The exercise asked at which pressure the shortest interatomic distance of Mo (bcc) reached 2.737 Å, within 0.002 Å. Calculations with PBE in the unnamed code were used to answer it. Calculations were limited to the settings -2, -1, 0, 1.8, 4.2, 9, 18, 30 and 60 GPa.

We began at 4.2 GPa and obtained 2.723 Å. The result so far was too low. Since pressure usually brings the atoms closer together, the next run used −1 GPa, which gave 2.741 Å. Treating the last two results as lying on a straight line gave an estimate of about 0.2 GPa, so the next run was made at 0 GPa, yielding 2.737 Å. This was within the tolerance of the target, and the search ended after three runs.